Which of 11 crystals that contain zinc has a shortest interatomic distance of 2.767 Å, within 0.030 Å? To answer this, PBE calculations in the unnamed code were run for one candidate at a time. The table below gives the known mean atomic mass of every candidate.

| candidate | structure | mean atomic mass (u) |
|---|---|---|
| ZnSe | zinc blende | 72 |
| ZnSnN2 | Pna2_1 | 53 |
| AlZnInO4 | R3m | 39 |
| ZnCu | CsCl type | 64 |
| ZnS | wurtzite | 49 |
| KZnF3 | cubic perovskite | 32 |
| Cu2ZnSnS4 | I-4 | 55 |
| ZnAu | CsCl type | 131 |
| InGaZnO4 | R3m | 45 |
| Cu2ZnSnSe4 | I-4 | 78 |
| Cu2ZnSnSe4 | I-42m | 78 |

The search drew on earlier results for crystals that contain zinc, in which a higher mean atomic mass mostly coincided with a larger shortest interatomic distance. The first calculation, for ZnCu, returned 2.567 Å. Since the value fell short of the target, Cu2ZnSnSe4 (I-4) was chosen for its higher mean atomic mass of 78 u. Its result was 2.433 Å. For Cu2ZnSnSe4 (I-4), the value went the wrong way despite the rule of thumb. The mean atomic mass alone did not decide the outcome, and the search went on. Since the value fell short of the target, ZnAu was chosen for its higher mean atomic mass of 131 u. Its result was 2.760 Å. It matched 2.767 Å within the tolerance, which identified it as the crystal looked for. The search took three runs.